This search concerned the biaxial strain in the (11-20) plane needed for Li3P (P6_3/mmc) to reach a volume per atom of 14.73 Å³, within 0.02 Å³. The volume per atom was calculated with PET-OMat-S, using UPET 0.3.1. The calculations were restricted to the settings 0, +0.5, +1 and +1.5 %, and no other values were accessible.

Starting at 0 %, the first result was 14.61 Å³. At this stage the result was too low. It is known that stretching a crystal usually gives it more volume, so the search moved to +0.5 %. There the value was 14.74 Å³. This met the target within the tolerance, which concluded the search. Interpolation between the runs put the setting for exactly 14.73 Å³ at about +0.462 %.